**A target effective hole mass among crystals with the rock-salt structure**

We searched 9 crystals with the rock-salt structure for an effective hole mass of 0.35 mₑ (tolerance 0.03 mₑ), calculating one candidate after another with AM05 in Elk 10.4.9. Before the calculations, the structures were relaxed using PBEsol. For each candidate, the band gap from earlier calculations is as follows:

| candidate | band gap (eV) |
|---|---|
| RbH | 2.84 |
| MgSe | 1.82 |
| TlBr | 1.95 |
| KH | 3.37 |
| NaCl | 5.18 |
| TlCl | 2.22 |
| CaSe | 1.92 |
| SrSe | 2.12 |
| TlI | 1.89 |

The choice is guided by earlier results for crystals with the rock-salt structure: in these, a larger band gap usually comes with a larger effective hole mass.

1. For NaCl, the first candidate, the effective hole mass is 1.29 mₑ.
2. The value is too high, so the next candidate, TlCl, has a smaller band gap (2.22 eV). It yields 0.42 mₑ.
3. Linearly, the target should lie at a band gap of about 1.98 eV. The nearest remaining crystal is TlBr (1.95 eV), which gives 0.36 mₑ.

This is the crystal sought, so the search ends here.